### Search over strain along [11-20] under uniaxial stress for a set mean nearest-neighbour distance in LiNbO3 (R3c)

For LiNbO3 (R3c), at which strain along [11-20] under uniaxial stress does the mean nearest-neighbour distance come to 1.900 Å within 0.001 Å? This is settled by PBEsol calculations in Quantum ESPRESSO 7.5. Worth bearing in mind that runs are limited to -3, -2, -1 and 0 %.

At 0 % the calculation returns 1.917 Å. -1 % was chosen next because stretching a crystal usually moves its atoms apart and the last value was too high. It comes out at 1.910 Å. A straight line through the last two runs reaches the target at about -2.4 %. The nearest setting available is -2 %, which gives 1.905 Å. The last two runs, joined by a straight line, point to roughly -3.0 %. Running at -3 %, the nearest available, gives 1.900 Å. Inside the tolerance, so no further runs are needed. Four runs in all.